# Computational screening of crystals that contain barium by formation energy

Among 15 crystals that contain barium, we search for one with a formation energy of -0.78 eV/atom within 0.10 eV/atom. Candidates are computed one by one using PBEsol in the unnamed plane-wave code.

From earlier calculations, the mean nearest-neighbour distance of every candidate is already known and is given in the following table.

| candidate | mean nearest-neighbour distance (Å) |
|---|---|
| BaSrTi2O6 (P4/mmm) | 2.12 |
| BaPt4Si4 (I4/m) | 2.50 |
| BaTiS3 (P6_3/mmc) | 2.59 |
| Ba2Ag2BiP (P-6m2) | 2.96 |
| BaMnSn2 (I4/mmm) | 2.97 |
| BaSrTe4O12 (Amm2) | 2.01 |
| Ba2HfTiO6 (Amm2) | 2.12 |
| BaIn4 (I4/mmm) | 3.05 |
| BaSrCa2Sb2O (I4mm) | 2.78 |
| BaSrHfTiO6 (P4/nmm) | 2.15 |
| Ba3Ti2SnO9 (P-3m1) | 2.15 |
| BaAgP (P6_3/mmc) | 2.83 |
| Ba3In2S3O3 (Imm2) | 2.40 |
| Ba2MnFeO6 (P4/mmm) | 2.10 |
| BaLi2GeSe4 (I-42m) | 2.54 |

Within crystals that contain barium, previous results link a larger mean nearest-neighbour distance mostly to a higher formation energy. The next candidate is chosen with this in mind. The calculation for BaSrTe4O12 comes first and returns -1.57 eV/atom. A larger mean nearest-neighbour distance is needed, and Ba3In2S3O3 (2.40 Å) is calculated next, returning -1.73 eV/atom. This departure for Ba3In2S3O3 shows that mean nearest-neighbour distance does not fully determine the outcome. We continue with the remaining candidates. Since the value is too low, BaAgP is tried next, having a larger mean nearest-neighbour distance of 2.83 Å. It yields -0.78 eV/atom. Since this agrees with the target of -0.78 eV/atom, the search ends with this crystal.